Which of 9 crystals that contain germanium has a refractive index at 589 nm with excitons of 2.6, within 0.1? We calculated the refractive index at 589 nm with excitons with HSE06+BSE in VASP 6.6.1, one candidate at a time. We took the structures from earlier relaxations with HSE06.

For each candidate, the energy of the first bright exciton is known from earlier calculations, as shown in the following table.

\begin{tabular}{lrr}
\hline
candidate & structure & first bright exciton (eV) \\
\hline
Sc2GeSnO7 & Cm & 4.96 \\
ZrGeO4 & I4\_1/a & 5.45 \\
Sc2Ge2O7 & C2/m & 5.47 \\
TiGeO4 & I-4m2 & 3.75 \\
ZrHfSiGeO8 & I-4m2 & 6.17 \\
GeS2 & I-42d & 3.33 \\
Zr2SiGeO8 & I-4m2 & 5.94 \\
BaGeF6 & R-3m & 7.08 \\
TiZn2GeO6 & R3 & 3.95 \\
\hline
\end{tabular}

Earlier results for crystals that contain germanium show that those with a higher energy of the first bright exciton mostly have a lower refractive index at 589 nm with excitons. We used this to guide the choice.

1. The first calculation, for Sc2GeSnO7, gives 2.0.
2. The value is too low. The next candidate, TiGeO4, has a lower energy of the first bright exciton of 3.75 eV and gives 2.3.
3. The result falls short of the target. GeS2, with its lower energy of the first bright exciton of 3.33 eV, gives 2.6.

It is therefore the crystal we were looking for. The search took three runs.